### Ionisation energy across films with (0001) faces

Goal: find, among 14 films with (0001) faces, a crystal whose ionisation energy is 6.584 eV within 0.200 eV. Calculations use r2SCAN in VASP 6.6.1, one candidate at a time. The geometries used here come from an earlier relaxation with PBE. Previous calculations give these band gaps for the candidates.

```
candidate         crystal structure                               film  band gap (eV)
Ge15Sb2N18(0001)                  –             8 Å, Sb at the surface           0.88
Li2AgP(0001)               P6_3/mmc                              3.8 Å           0.29
GeSn(0001)                     R-3m                    7.2 Å, H-capped           0.24
Si3N4(0001)                  P6_3/m                              4.4 Å           1.57
In2O3(0001)                    R-3c                              9.8 Å           1.80
Ge3Br(0001)                       –  10 Å, H-capped, Br at the surface           0.20
MgSiO3(0001)                    R-3                              9.2 Å           4.73
Li3Bi(0001)                       –             8 Å, Li at the surface           1.31
SiO2(0001)                   P3_221                              7.4 Å           4.00
GeO2(0001)                   P3_121                             13.4 Å           3.85
Ge3N4(0001)                  P6_3/m                              6.2 Å           1.39
Sn3N4(0001)                  P6_3/m                              8.7 Å           0.15
Si2SO3(0001)                      –              7 Å, S at the surface           3.30
In2S3(0001)                    R-3c                             11.9 Å           1.25
```

Earlier results for films with (0001) faces show that those with a larger band gap mostly have a higher ionisation energy. This guides the choice among the candidates.

Starting with Li2AgP(0001), the result is 1.899 eV.

Below target, so the next pick is GeO2(0001), whose band gap, 3.85 eV, is larger. Result: 8.822 eV.

Too high. Next is In2O3(0001), which has a smaller band gap (1.80 eV), giving 6.697 eV.

That matches the target within tolerance, and the search ends with this crystal.